For LiNbGeO5 (Pnma), I look for the share of Nb replaced by Ta that brings the lattice parameter c to 7.6500 Å, with a tolerance of 0.0030 Å. Each run is a PBE calculation in VASP 6.6.1. The settings at which I am able to carry out runs are 0, 25, 50, 75 and 100 %.

My first run is at 50 %. The result is 7.6364 Å.

That is too low, and a single run does not tell me which way to go, so I make a second run at 25 %. It gives 7.6210 Å.

Fitting a straight line through the two latest runs, I estimate 72 %. At 75 %, the closest setting available, the value is 7.6518 Å.

That meets the tolerance, and the search is complete.